Volume per atom of HfO2 (P4_2/nmc) as a function of biaxial strain in the (001) plane

The aim is to find the biaxial strain in the (001) plane at which the volume per atom of HfO2 (P4_2/nmc) reaches 10.659 Å³, within 0.030 Å³. This is determined by calculations with PBEsol in VASP. The set of admissible settings is restricted to -1.6, -0.8, 0, +0.8 and +1.6 %.

A first calculation is carried out at 0 %. It gives 10.790 Å³. The present value is too high. As stretching a crystal usually gives it more volume, the appropriate next setting is -1.6 %. The calculation at this setting gives 10.526 Å³.

A linear estimate based on the last two results places the target near -0.79 %. The run is made at the closest available setting, -0.8 %, and yields 10.656 Å³. This value agrees with the target of 10.659 Å³ within the tolerance, so no further run is required.